# Selection of a crystal with a target substitution energy from zinc-doped crystals that contain silicon

Calculations with PET-OMat-S in UPET 0.3.1 were performed for one candidate at a time, in order to identify among 10 zinc-doped crystals that contain silicon one whose substitution energy is 0.81 eV, within 0.10 eV. The following table gives the change in volume per atom of the candidates, taken from earlier calculations.

| candidate | crystal structure | defect | change in volume (%) |
|---|---|---|---|
| TiNiSi2 | Pmmm | Zn-doped, cell of 32 atoms | 1.63 |
| SiC | wurtzite | Zn-doped, cell of 36 atoms | 1.23 |
| CoNi2Si6 | P-3m1 | Zn-doped, cell of 36 atoms | 2.17 |
| Li2MgSi | P-43m | Zn-doped, cell of 32 atoms | 0.26 |
| NiPtSi2 | Pmn2_1 | Zn-doped, cell of 32 atoms | 1.54 |
| Si3N4 | P31c | Zn-doped, cell of 28 atoms | 2.67 |
| Co2NiSi6 | P-3m1 | Zn-doped, cell of 36 atoms | 0.99 |
| CoSi | P2_13 | Zn-doped, cell of 32 atoms | 0.77 |
| CdAg2SiS4 | Pmn2_1 | Zn-doped, cell of 32 atoms | −1.72 |
| Ni2Pt2SiGe3 | Pm | Zn-doped, cell of 32 atoms | 0.10 |

Among zinc-doped crystals that contain silicon, a larger change in volume per atom has been found in earlier results to go mostly with a higher substitution energy, and the choice of candidates was guided accordingly.

First, Zn-doped NiPtSi2 was calculated, yielding a substitution energy of 1.71 eV. As the value exceeded the target, Zn-doped Co2NiSi6, whose change in volume per atom is smaller at 0.99 %, was calculated next and gave 0.96 eV. A straight line through the last two results places the target at a change in volume per atom of about 0.88 %. Of the remaining candidates, Zn-doped CoSi comes nearest (0.77 %), and it gave 1.02 eV. Against the rule of thumb, Zn-doped CoSi led away from the target. The change in volume per atom is thus not the sole factor, and further candidates were considered. As the value exceeded the target, Zn-doped Li2MgSi, whose change in volume per atom is smaller at 0.26 %, was calculated next and gave 0.73 eV. Since the result corresponds to the target of 0.81 eV, this crystal was taken as the one sought.